# Tuning the minimum direct gap of ZnTe (P6_422) by varying the strain along [0001] under uniaxial stress

At what strain along [0001] under uniaxial stress does the minimum direct gap of ZnTe (P6_422) reach 1.39 eV, to within 0.01 eV? We answer this with calculations using HSE06 in the unnamed plane-wave code. The set of available settings is limited to 0, +0.75, +1.5 and +2.25 %.

A first run at 0 % yields 1.28 eV.

At the extreme setting the value is too low. With no setting further out to try, the search has to continue on the opposite side, and +0.75 % is the next candidate. Its result is 1.34 eV.

A straight line through the last two runs reaches the target at about +1.37 %. The nearest available setting is +1.5 %, which gives 1.39 eV.

That is within the tolerance, so the search finishes after three runs.